Mean nearest-neighbour distance of Cd2TeS (P-4m2) as a function of biaxial strain in the (001) plane

Target: a mean nearest-neighbour distance of 2.6288 Å for Cd2TeS (P-4m2), within 0.0008 Å. Setting varied: biaxial strain in the (001) plane. Method: PBE+D3(BJ) in VASP 6.6.1. For this question, the choice is limited to -0.75, 0, +0.75 and +1.5 %, since those are the only settings at which runs are possible.

At -0.75 %, the result is 2.6265 Å. The current value is too low, and stretching a crystal usually moves its atoms apart. This points to 0 % as the next setting. The run gives 2.6306 Å. Neither -0.75 % nor 0 % gives a result within the tolerance, although the target of 2.6288 Å falls between them and no setting lies in between. The nearer one is 0 %, with 2.6306 Å. Linear interpolation suggests the target would be reached at about -0.33 %.